### Which of the crystals that contain lutetium has the wanted volume per atom

The target is a volume per atom of 16.0 Å³, with a tolerance of 0.4 Å³, among 13 crystals that contain lutetium. Each candidate is calculated separately with PBE in VASP 6.6.1. Here is the mean atomic mass for all candidates, which was known beforehand.

| candidate | mean atomic mass (u) |
|---|---|
| LuZnNi (Pnma) | 100 |
| LuCo6Ge6 (P6/mmm) | 74 |
| LuFe2Si3 (I4/mmm) | 62 |
| LuMg12Mn4Al12 (I-42m) | 35 |
| Lu3Cd8Ni3Pt (Fm-3m) | 120 |
| LuYSc2O6 (P4/mmm) | 45 |
| LuScS3 (R-3c) | 63 |
| Lu2In3Sn3 (Pmm2) | 131 |
| LuFeNiO4 (R3m) | 51 |
| Lu3Cr2Si3 (Cmcm) | 89 |
| LuAl9Ni3 (R32) | 46 |
| Lu2FeGe3 (P6_3/mmc) | 104 |
| LuNiCuGe2 (P4/nmm) | 88 |

In earlier results for crystals that contain lutetium, the mean atomic mass and the volume per atom mostly rise together. A higher mean atomic mass therefore points to a larger volume per atom, and that guides the choice.

First up is Lu2FeGe3. Its volume per atom comes out at 18.8 Å³.

The last result lies above the target. Going to a lower mean atomic mass, the choice is LuNiCuGe2 with 88 u, giving 16.3 Å³.

That result is within the tolerance of the target, so this is the crystal the search was after.